Question: at which share of S replaced by Te does the volume per atom of SiS2 (I-42d) reach 23.1 Å³, within 0.6 Å³? Calculations with PBE in GPAW 26.7.0 are used to answer it. Runs are available only at 0, 25, 50, 75 and 100 %.

The first run, at 50 %, gives 29.4 Å³.
A second point is needed to find the direction, as the value is too high. At 75 % it is 32.3 Å³.
Since the last step moved away from the target, the next run is at 25 %, on the opposite side. Result: 26.5 Å³.
Right direction, but short of the target. Going on to 0 % gives 23.2 Å³.
This lies within tolerance of the target of 23.1 Å³, and the search ends after four runs.